Finding a target density among crystals that contain silicon

We look for a density of 7.0 g/cm³, within 0.2 g/cm³, among 12 crystals that contain silicon. Each candidate is calculated separately. The method is r2SCAN, the program GPAW.

We start from the mean atomic mass, which is known for all candidates:

```json
[
  {"candidate": "Pt6Si2Ge", "structure": "P-6", "mean atomic mass (u)": 144},
  {"candidate": "SiO2", "structure": "P4_2/mnm", "mean atomic mass (u)": 20},
  {"candidate": "HfNi2PtSi4", "structure": "Pm", "mean atomic mass (u)": 75},
  {"candidate": "GaCuSiSe4", "structure": "Aem2", "mean atomic mass (u)": 68},
  {"candidate": "Si3Ge2SnC2", "structure": "Amm2", "mean atomic mass (u)": 47},
  {"candidate": "TiVSi2", "structure": "R-3m", "mean atomic mass (u)": 39},
  {"candidate": "Ti3Co3Si2Pb", "structure": "P-62m", "mean atomic mass (u)": 65},
  {"candidate": "ZrHfSi2Ge2", "structure": "C2", "mean atomic mass (u)": 79},
  {"candidate": "HfCo6Si2Ge4", "structure": "P-6m2", "mean atomic mass (u)": 68},
  {"candidate": "HfNiSi", "structure": "half-Heusler", "mean atomic mass (u)": 88},
  {"candidate": "Ni3PdSi3Ge", "structure": "Pm", "mean atomic mass (u)": 55},
  {"candidate": "NaSr2SiI", "structure": "P4mm", "mean atomic mass (u)": 71}
]
```

For crystals that contain silicon, earlier results link mean atomic mass and density. Where the mean atomic mass is higher, the density is mostly higher too. This helps us pick candidates.

First we calculate HfNiSi. Its density is 9.2 g/cm³. The result is too high. A crystal with a lower mean atomic mass should help. We choose HfCo6Si2Ge4, at 68 u, and get 9.0 g/cm³. This lies above the target. So we move to a lower mean atomic mass. Si3Ge2SnC2 has 47 u and gives 4.7 g/cm³. Linear estimate puts the mean atomic mass at about 58 u, so Ni3PdSi3Ge (55 u) is next. It gives 7.0 g/cm³. This is the crystal we want. It took four runs to find it.